Our target is a maximum gap near the Fermi level of 0.501 eV, with a tolerance of 0.040 eV, somewhere among 9 point defects in crystals that contain selenium. We calculate the candidates one by one with PBEsol+D3 in SIESTA.

Earlier calculations have already provided the change in volume per atom of these candidates. They are listed here.

```
candidate    crystal structure                      defect  change in volume (%)
Cd2TeSe                    R3m  Zn-doped, cell of 28 atoms                  -1.3
Zn3Cd5Se4S4                 Cm                      10% Ga                   0.0
Mg3Se2S                  P-3m1                    8.33% Al                  -0.2
MgCdSe2                 P6_3mc                    6.25% Br                   2.2
ZnCd3Se2S2                 R3m                    12.5% Cl                   1.8
Bi2SeO2                 I4/mmm                      10% Ga                  -1.3
MgCdSeS                    R3m                      25% Br                   3.9
GaIn3Se2S2                  Pm                      25% Br                   0.6
Zn2Hg2SeS3                P3m1  Sb-doped, cell of 32 atoms                   0.0
```

For point defects in crystals that contain selenium, earlier results suggest that the maximum gap near the Fermi level is mostly larger when the change in volume per atom is larger. The choice of candidates follows this trend.

For the first candidate, ZnCd3Se2S2 with 12.5% Cl, the calculation gives 0.762 eV. The result is above the target. We move to a crystal with a smaller change in volume per atom, GaIn3Se2S2 with 25% Br at 0.6 %, and obtain 0.514 eV. Since this matches 0.501 eV within the tolerance, the search ends with this crystal.